This memo tracks a search through 13 crystals that contain tin for a maximum atomic spin moment of 1.78 μB, within 0.20 μB. Each candidate is run separately with PBE+U in VASP 6.6.1.

We already have the volume per atom of every candidate from earlier calculations. The table sums it up.

```
candidate     structure  volume per atom (Å³)
La3Mn5SnO14        P321                 14.08
Gd2CdRh2Sn3        Cmcm                 23.11
FeSnP2O8         P2_1/m                 12.79
GdIrSn             Pnma                 21.97
GdCo2Sn4           Pnma                 20.16
V6SnPb2O18          R3m                 13.17
SrNi3Sn4O12        Im-3                 11.97
Gd3Pt8Sn3          Pnnm                 20.25
Ni2Sn3O8             C2                 12.48
Eu4Mg3Ga2Sn3   P6_3/mmc                 28.02
CrIn6Sn2O9        Fm-3m                 17.08
Sr3Eu2Sn2As6       Pbam                 29.44
ZnCoSnO4           Imma                 12.01
```

For crystals that contain tin, earlier results point to a trend: the volume per atom and the maximum atomic spin moment mostly rise together. So a larger volume per atom suggests a larger maximum atomic spin moment, and we pick accordingly.

The first candidate is CrIn6Sn2O9, and its maximum atomic spin moment comes out at 3.96 μB.

Above target, so on to SrNi3Sn4O12, where the volume per atom is smaller (11.97 Å³). It gives 1.79 μB.

This crystal fits the requirement, which wraps up the search after two runs.